**Screening crystals of two elements for a target effective hole mass**

We have 10 crystals of two elements. We want one with an effective hole mass of 1.25 mₑ, give or take 0.04 mₑ. Each candidate is calculated in turn, using PBE+D3(BJ) in VASP. The table below lists the band gap for each candidate. These values come from earlier calculations.

```json
[
  {"candidate": "MgCl2", "structure": "R-3m", "band gap (eV)": 5.59},
  {"candidate": "InS", "structure": "P6_3mc", "band gap (eV)": 0.78},
  {"candidate": "MgF2", "structure": "rutile", "band gap (eV)": 7.00},
  {"candidate": "GaAs", "structure": "zinc blende", "band gap (eV)": 0.41},
  {"candidate": "AlSb", "structure": "wurtzite", "band gap (eV)": 1.02},
  {"candidate": "BiI3", "structure": "R-3", "band gap (eV)": 2.36},
  {"candidate": "BiI3", "structure": "P-31m", "band gap (eV)": 2.18},
  {"candidate": "MoSe2", "structure": "P6_3/mmc", "band gap (eV)": 0.73},
  {"candidate": "GaS", "structure": "R3m", "band gap (eV)": 1.53},
  {"candidate": "HgS", "structure": "P3_221", "band gap (eV)": 1.22}
]
```

We can use a trend seen in crystals of two elements. Those with a larger band gap mostly have a larger effective hole mass. First up: AlSb. We get an effective hole mass of 0.22 mₑ. With the result below the target, the search moved to BiI3 (R-3), whose band gap is larger at 2.36 eV, and obtained 1.10 mₑ. Since the value is too low, a crystal with a larger band gap is chosen next. This is MgCl2, with 5.59 eV, and it gives 1.25 mₑ. That does it. MgCl2 gives 1.25 mₑ and meets the target of 1.25 mₑ, after three runs.